Adjustment of biaxial strain in the (0001) plane to obtain a prescribed volume per atom for BP (wurtzite)

It is to be determined at which biaxial strain in the (0001) plane the volume per atom of BP (wurtzite) reaches 11.31 Å³, within 0.04 Å³. This is answered by calculations with PBE in Quantum ESPRESSO. Runs are possible at the following settings only: -2, -1, 0, +1 and +2 %.

A first calculation at 0 % yields 11.75 Å³. So far the result is too high. It is known that stretching a crystal usually gives it more volume. The search is therefore moved to −1 %, and 11.52 Å³ is obtained.

From a linear estimate based on the last two results, the target is expected near −1.9 %. The closest setting that can be used is −2 %, where 11.31 Å³ is obtained. With this result inside the tolerance, the search is complete after three runs.

All runs described above are listed in the table below in the order in which they were carried out.

| strain (%) | volume per atom (Å³) |
|---|---|
| 0 | 11.75 |
| −1 | 11.52 |
| −2 | 11.31 |